Calculations with SevenNet-l3i5+D3(BJ) in SevenNet 0.13.0 were used to establish the biaxial strain in the (010) plane at which Cd3TeSe2 (Cmc2_1) attained an in-plane stress of -1.381 GPa, with a tolerance of 0.100 GPa. The grid of settings comprised -2, -1, +1 and +2 % only.

A first calculation was made at +2 % and gave 1.319 GPa.

The value obtained so far was too high. Since more stretching needs more tensile stress, the next run used -1 %, which gave -0.691 GPa.

A straight line through the last two runs reached the target at about -2.0 %. The nearest available setting was -2 %, which gave -1.393 GPa.

The result met the target of -1.381 GPa within the tolerance, so no further runs were made.